Which of 11 crystals of space group Cm has a band gap of 0.60 eV, within 0.08 eV? The band gap is calculated with GLLB-SC in GPAW, one candidate at a time. All calculations use structures relaxed earlier with PBE+D3(BJ).

Known mean atomic mass of the candidates:

| candidate | mean atomic mass (u) |
|---|---|
| Mo2TeSeS2 | 77.10 |
| WMo2Se3S3 | 78.76 |
| Ga2TeSe | 86.50 |
| W2MoTeS5 | 83.50 |
| ScB7N8 | 14.54 |
| MgPbBr2Cl2 | 77.04 |
| GaIn3Te2Se2 | 103.42 |
| Ga3Te2Se | 90.56 |
| W3TeS5 | 93.27 |
| BiSb3Te3S3 | 105.32 |
| GaInTeSe | 97.78 |

In earlier results for crystals of space group Cm, the band gap is mostly smaller where the mean atomic mass is higher. Candidates are chosen accordingly. First candidate: ScB7N8, giving 2.56 eV. To bring the value down, MgPbBr2Cl2 with a higher mean atomic mass (77.04 u) is calculated next: 5.01 eV. Contrary to the rule of thumb, the value for MgPbBr2Cl2 departs from the target. Other factors than mean atomic mass matter, and the search goes on. To bring the value down, BiSb3Te3S3 with a higher mean atomic mass (105.32 u) is calculated next: 0.64 eV. The value falls inside the tolerance, so the search stops with this crystal.